For YSc4GaN6 (C2), which share of Sc replaced by Al brings the band gap to 3.0 eV, within 0.1 eV? Each trial is an LDA calculation in VASP 6.6.1. Structure relaxation was done separately, with PBE. The available settings are 0, 25, 50 and 100 %. There are no runs at any other setting.

The first calculation, at 25 %, yields 0.9 eV.

Too low, and one run alone gives no direction. At 100 % the result is 3.0 eV.

That meets the target of 3.0 eV within the tolerance, which ends the search.